Biaxial strain in the (001) plane as a control parameter for the maximum zone-centre phonon frequency without LO shift of BaSrTi2O6 (Amm2)

Calculations with SevenNet-l3i5+D3(BJ) in SevenNet are used to locate the biaxial strain in the (001) plane at which BaSrTi2O6 (Amm2) has a maximum zone-centre phonon frequency without LO shift of 750.5 cm⁻¹, within 8.0 cm⁻¹. Calculations are available only at -2.4, -1.2, 0, +1.2 and +2.4 %.

A first calculation at +1.2 % yields 668.9 cm⁻¹. A value below the target after one run leaves the direction open, so the next run is placed at -1.2 %. The result is 748.9 cm⁻¹. The value falls within the tolerance, which ends the search after two runs.